The aim here is to find which of 11 crystals of space group I4/mmm has a formation energy of -0.14 eV/atom within 0.02 eV/atom, calculating the formation energy with mBEEF in VASP 6.6.1 for one candidate at a time. Known values of the mean atomic mass for all candidates are collected in the following table.

| candidate | mean atomic mass (u) |
|---|---|
| Ta3W2 | 182 |
| Al3W | 66 |
| TiAl3 | 32 |
| NbAl3 | 43 |
| Ta3Nb2 | 146 |
| Hf6Ta | 179 |
| TaAl3 | 65 |
| TaNb6 | 105 |
| AlAu2 | 140 |
| Au2Sn | 171 |
| Ta3Mo2 | 147 |

Earlier results for crystals of space group I4/mmm show that those with a higher mean atomic mass mostly have a higher formation energy, and this guided the choice of candidates. The search begins with Hf6Ta, which gives a formation energy of 0.13 eV/atom. The value is too high, which points to a crystal with a lower mean atomic mass, and TaNb6, whose mean atomic mass is 105 u, yields -0.01 eV/atom. A linear estimate from the two latest results places the target near a mean atomic mass of 36 u, so TiAl3, whose mean atomic mass of 32 u is the closest among those remaining, is next. It gives -0.42 eV/atom. A straight line through the last two results puts the target at a mean atomic mass of about 82 u. Of the candidates left, Al3W comes nearest, at 66 u, and it gives -0.12 eV/atom. That matches -0.14 eV/atom within the tolerance, so this crystal is the one being looked for.